Among 14 crystals that contain carbon, which one has an elastic constant C44 of 104.2 GPa, within 4.0 GPa? SevenNet-0 calculations in SevenNet 0.13.0 are run for one candidate at a time.

Known formation energy, taken from earlier calculations, per candidate:

```
candidate	structure	formation energy (eV/atom)
HfTiC2	R3m	-0.263
Li3LaSeC	P3m1	-0.546
Hf5CN4	R-3m	-1.656
ZrHfAl4C5	R3m	-0.440
TiNb2C3	P-3m1	-0.669
Hf2MoCN2	P-3m1	-1.034
TaAl4C4	P-3m1	-0.243
ZrW3C2	P6_3/mmc	0.023
Ta3VC4	Pm-3m	-0.535
CsAuC2N2	R-3	-0.182
Si3GeSn2C4	P3m1	0.253
TiTaCN	P-6m2	-0.837
Ta2NbCN2	P3m1	-0.721
Zr3VC4	Pm-3m	-0.565
```

For crystals that contain carbon, earlier results indicate that the elastic constant C44 is mostly lower where the formation energy is higher. The search uses this to decide which candidate to try. First candidate: Si3GeSn2C4, with 10.4 GPa. That is too low. So the next candidate has a lower formation energy: Ta2NbCN2, with −0.721 eV/atom. It gives 98.1 GPa. A straight line through the last two results puts the target at a formation energy of about −0.789 eV/atom. Of the candidates left, TiTaCN comes nearest, with −0.837 eV/atom. It gives 47.4 GPa. For TiTaCN, the value moved the wrong way. The formation energy is not the only factor. The search goes on. Result too low. Next candidate Hf5CN4, formation energy −1.656 eV/atom, lower than before. Result 122.8 GPa. Above the target. A higher formation energy is needed, so Hf2MoCN2 comes next, with −1.034 eV/atom. Its result is 105.6 GPa. That matches 104.2 GPa. Search done after five runs.